Calculations with WC, run in SIESTA, are used to find the strain along [100] under uniaxial stress at which Sr2TiTaO6 (P4/mmm) has a uniaxial stress of -5.23 GPa to within 1.00 GPa. The available settings are limited to -3, -1.5, +1.5 and +3 %.

The first run, at +3 %, gives 9.03 GPa. +1.5 % is chosen next because the value is too high and more stretching needs more tensile stress. It gives 4.80 GPa. From the last two runs, a linear estimate places the target at roughly -2.1 %. The run at -1.5 %, the nearest setting, yields -5.66 GPa. That meets the target of -5.23 GPa within the tolerance, and the search stops after three runs.